Calculations with PBE in VASP are used to find out which biaxial strain in the (111) plane brings the mean nearest-neighbour distance of ScN (rock salt) to 2.30 Å, to within 0.01 Å. It should be kept in mind that runs are possible only at 0, +1, +2 and +3 %.

At 0 %, the first calculation gives 2.26 Å. Because stretching a crystal usually moves its atoms apart, and the value at this point is too low, it makes sense to move to +2 %. This run gave 2.28 Å. This moved in the right direction, but not by enough. A run further on, at +3 %, gives 2.30 Å. The result is within the tolerance, so the search is complete after three runs.